# Searching sulfur-doped crystals that contain nitrogen for a target substitution energy

We search 10 sulfur-doped crystals that contain nitrogen for a substitution energy of 2.1 eV, with a tolerance of 0.1 eV. Candidates are calculated one by one using PBEsol in Quantum ESPRESSO. The following table gives the distance to the site's neighbours of the candidates, taken from earlier calculations.

| candidate | crystal structure | defect | mean distance to neighbours (Å) |
|---|---|---|---|
| Zr2HfCN2 | P-3m1 | S-doped, cell of 24 atoms | 2.45 |
| LaY2N3 | P-3m1 | S-doped, cell of 24 atoms | 2.68 |
| YSc2InN4 | Pmmm | S-doped, cell of 32 atoms | 2.50 |
| YScInN3 | Cm | S-doped, cell of 24 atoms | 2.52 |
| HfN | rock salt | S-doped, cell of 32 atoms | 2.43 |
| Si3Ge3N8 | Pm | S-doped, cell of 28 atoms | 2.16 |
| Ti2InN | P6_3/mmc | S-doped, cell of 32 atoms | 2.26 |
| Sc5AlN6 | P2/m | S-doped, cell of 24 atoms | 2.38 |
| TaMoN2 | P-3m1 | S-doped, cell of 36 atoms | 2.33 |
| Sc3AlN4 | Cmmm | S-doped, cell of 32 atoms | 2.37 |

Among sulfur-doped crystals that contain nitrogen, a larger distance to the site's neighbours has mostly gone with a lower substitution energy in earlier results. The search uses this to choose candidates. For S-doped Sc5AlN6, the first candidate, the calculation gives 1.6 eV. The result falls short of the target. We pick a crystal with a smaller distance to the site's neighbours, S-doped TaMoN2 at 2.33 Å, and obtain 2.0 eV. This is the crystal the search was looking for.